Finding a crystal with a target minimum direct gap among crystals of space group I4_1/a

The question is which of 10 crystals of space group I4_1/a has a minimum direct gap of 4.593 eV, within 0.200 eV. The minimum direct gap is calculated for one candidate at a time with LDA in Quantum ESPRESSO. From earlier calculations, the volume per atom of each candidate is already known:

```
candidate  volume per atom (Å³)
WPbO4                     14.13
SrWO4                     13.77
ZrHfO4                    10.69
SrAu2Se4                  24.21
HfSiO4                     9.42
HfGeO4                    10.01
CaAu2Se4                  22.60
BaWO4                     15.90
SrAu2O4                   13.39
CaWO4                     12.20
```

In crystals of space group I4_1/a, the volume per atom and minimum direct gap have tended to move in opposite directions in earlier results: a larger volume per atom mostly means a smaller minimum direct gap. That guides the search.

First up is HfSiO4, and its minimum direct gap is 5.100 eV. This is too high. Going to a larger volume per atom leads to ZrHfO4, at 10.69 Å³, which gives 4.226 eV. A linear estimate based on the last two results points to a volume per atom of around 10.16 Å³. I took HfGeO4, whose volume per atom of 10.01 Å³ is closest, and got 4.465 eV. So this is the one, and the search ends after three runs.